The aim here is to find which of 15 crystals of two elements has a density of 6.2 g/cm³ within 0.3 g/cm³, calculating the density with PBE in VASP 6.6.1 for one candidate at a time. Each candidate's mean atomic mass, available before the search, appears in the table below.

| candidate | structure | mean atomic mass (u) |
|---|---|---|
| KBr | NiAs type | 60 |
| Si3N2 | P4mm | 22 |
| HfO2 | rutile | 70 |
| ReSb3 | Cu3Au type | 138 |
| ZnCl4 | Im-3m | 41 |
| NaPd | P6/mmm | 65 |
| HfW | zinc blende | 181 |
| AlH2 | Pnnn | 10 |
| ZnW | Fd-3m | 125 |
| RbTi | WC type | 67 |
| TeS2 | fluorite | 64 |
| B3As2 | P6/mmm | 36 |
| BeTe | P4_12_12 | 68 |
| In3Sb2 | R-3m | 118 |
| Mo3Si4 | P6/mmm | 57 |

Among crystals of two elements, a higher mean atomic mass has mostly gone along with a higher density in earlier results, which served as a guide in this search.

The search begins with In3Sb2, which gives a density of 6.6 g/cm³. Being too high, the result leads to HfO2, a candidate with a lower mean atomic mass of 70 u. Its calculation gives 9.2 g/cm³. The value for HfO2 runs counter to the rule of thumb and moves away from the target, so the mean atomic mass alone does not settle the matter, and the search continues. Since the result lies above the target, the next candidate has a lower mean atomic mass. It is B3As2, at 36 u, and it gives 3.6 g/cm³. From a straight line through the last two results, the target should lie at a mean atomic mass of about 52 u. Among the remaining crystals, Mo3Si4, at 57 u, is closest and gives 6.2 g/cm³. This is the crystal the search was looking for, so no further candidates were examined.